For WSnTe4 (P-6m2), the biaxial strain in the (0001) plane that gives an in-plane stress of 1.7 GPa, within 0.2 GPa, is sought here with rev-vdW-DF2 in Quantum ESPRESSO. Calculations can be carried out only at the following settings: -3, -1.5, +1.5 and +3 %.

The first run, at −3 %, gives −2.1 GPa. Physically, more stretching needs more tensile stress. The value so far being too low, the next run uses −1.5 % and produces −1.2 GPa. From a linear estimate through the last two runs, the target lies near +3.3 %. The run at +3 %, the closest available, gives 2.6 GPa. Next, a linear estimate through the last two runs gives about +1.9 %, so the run is made at +1.5 %, the nearest available. It gives 1.6 GPa. This is within the tolerance of the target, and the search ends.